# Crystals of space group P-42_1m that contain oxygen: selection by density

This search looks for a crystal among 9 crystals of space group P-42_1m that contain oxygen whose density comes to 7.488 g/cm³, to within 0.100 g/cm³. Each is calculated in turn with r2SCAN in the unnamed code.

Candidates with their known mean atomic mass:

| candidate | mean atomic mass (u) |
|---|---|
| Ti2Sn3O10 | 41 |
| GeSnO4 | 43 |
| TiWO4 | 49 |
| HfWO4 | 71 |
| WO3 | 58 |
| WMoO4 | 57 |
| Lu2Si3N4O3 | 45 |
| ZrHfO4 | 56 |
| TaWO4 | 71 |

The choice follows a trend seen before in crystals of space group P-42_1m that contain oxygen. A higher mean atomic mass there mostly means a higher density.

Run 1, TaWO4: 10.361 g/cm³. Result too high. Next candidate TiWO4, mean atomic mass 49 u, lower than before. Result 7.516 g/cm³. Match found after two runs: this is the crystal that was sought.